### Which pressure gives ZnHgSe2 (P3m1) the wanted volume per atom

Question: which pressure brings the volume per atom of ZnHgSe2 (P3m1) to 25.23 Å³, within 0.08 Å³? Method: Stillinger-Weber in LAMMPS. No setting other than 0, 1.5, 3 and 4.5 GPa is open for a run.

The search starts at 1.5 GPa. The result there is 24.67 Å³. A value that is too low calls for a change of setting. It is known that pressure lowers the volume per atom. This points to 0 GPa. With 0 GPa, the value is 25.27 Å³. This lies close enough to the target of 25.23 Å³. The search stops after two runs. Interpolating between runs gives about 0.10 GPa for exactly 25.23 Å³.